A target work function among films that contain copper

Among 12 films that contain copper, one with a work function of 4.47 eV, within 0.05 eV, is sought. Candidates are calculated one at a time with LDA in CP2K 2026.2. Earlier calculations give the mean nearest-neighbour distance of each candidate, as listed below.

| candidate | crystal structure | film | mean nearest-neighbour distance (Å) |
|---|---|---|---|
| Al2NiCu(110) | P4/mmm | 4.1 Å | 2.4278 |
| ZrCuSiAs(100) | P4/nmm | 7.3 Å | 2.4658 |
| CuAg2Sn(100) | Pmn2_1 | 9.2 Å | 2.7455 |
| InNi3CuSn(001) | – | 13 Å, In at the surface | 2.4620 |
| CuSe2(001) | Pa-3 | 12.1 Å | 2.4002 |
| Cu3SO2(101) | – | 8 Å, S at the surface | 1.9344 |
| Ni3CuSiSn(001) | – | 13 Å, Si at the surface | 2.3670 |
| AlCu(11-20) | R-3m | 5.5 Å | 2.4448 |
| MgZnCuO3(001) | – | 9 Å, Cu at the surface | 2.0140 |
| La3Cu4Hg2(11-20) | – | 8 Å, Cu at the surface | 2.7081 |
| In3Cu2(001) | – | 11 Å, Cu at the surface | 2.6647 |
| Ti5Cu2Si3(010) | – | 9 Å, Cu at the surface | 2.4276 |

Within films that contain copper, mean nearest-neighbour distance and work function mostly move in opposite directions in earlier results, with a larger mean nearest-neighbour distance giving a smaller work function. This guides which candidate comes next.

First up is La3Cu4Hg2(11-20), with a result of 3.51 eV. That lies below the target. Choosing a smaller mean nearest-neighbour distance leads to Ni3CuSiSn(001), at 2.3670 Å, which gives 4.56 eV. The last two results, joined by a straight line, suggest a mean nearest-neighbour distance of about 2.3962 Å. Among the remaining crystals, CuSe2(001) at 2.4002 Å is closest. It gives 5.11 eV. Contrary to the rule of thumb, CuSe2(001) lands further from the target. Mean nearest-neighbour distance alone does not decide the outcome, and the search continues. Since the value is too high, In3Cu2(001) follows, with its larger mean nearest-neighbour distance of 2.6647 Å. The result is 4.44 eV. Its result matches the target of 4.47 eV within the tolerance, and the search stops after four runs.